Among 13 crystals of three elements, we search for one with a density of 16.2 g/cm³ within 0.4 g/cm³. Candidates are computed one by one using PBEsol in GPAW 26.7.0. Each candidate's mean atomic mass, available beforehand, is tabulated below.

| candidate | structure | mean atomic mass (u) |
|---|---|---|
| MgAl2S4 | spinel | 29.5 |
| NbS2F | Amm2 | 44.0 |
| YAlO3 | I4/mcm | 32.8 |
| RbLaS2 | R-3m | 72.1 |
| MnCdSb2 | P4/nmm | 102.7 |
| Ru4Ge3C | R3 | 79.3 |
| LiCdPd2 | Heusler | 83.0 |
| Hf3TiN4 | Pm-3m | 79.9 |
| HfSnS3 | Pnma | 78.7 |
| HfInC2 | P2/m | 79.3 |
| MnCdTe2 | P4/mmm | 105.6 |
| PtIrGe | half-Heusler | 153.3 |
| Mg3Te2Se | P-3m1 | 67.8 |

Within crystals of three elements, previous results link a higher mean atomic mass mostly to a higher density. The next candidate is chosen with this in mind.

For MnCdSb2, the first candidate, the calculated density is 7.7 g/cm³.

Since the value is too low, PtIrGe is tried next, having a higher mean atomic mass of 153.3 u. It yields 16.0 g/cm³.

This identifies the crystal sought, which concludes the search.